### Tuning the maximum zone-centre phonon frequency without LO shift of WMoO6 (P4cc) by biaxial strain in the (100) plane

This search determines the biaxial strain in the (100) plane that brings the maximum zone-centre phonon frequency without LO shift of WMoO6 (P4cc) to 1063 cm⁻¹, within 1 cm⁻¹. Calculations use r2SCAN and are performed in the unnamed code. Runs are available only at the following settings: -1.5, -1, -0.5 and 0 %.

Run 1, at 0 %: 1053 cm⁻¹. The initial run, at the outermost available setting, gave a value that is too low. One side of the range is left. -1 % is tried next and yields 1059 cm⁻¹.

Assuming a linear dependence between the last two runs gives -1.67 %. The closest setting available, -1.5 %, yields 1062 cm⁻¹. This is within the tolerance, and the search ends.